Target: change in volume per atom of Ag (bcc) at −2.1 % ± 0.2 %. Variable: pressure. Method AM05, program SIESTA. Runs are available only at 2.5, 5, 7.5 and 10 GPa.

Start at 5 GPa. Result: −4.0 %. To see which way to go from a value that is too low, run at 7.5 GPa. It gives −5.8 %. A line through the last two results gives about 2.4 GPa. Nearest setting is 2.5 GPa, result −2.2 %. That meets the tolerance. No further runs needed.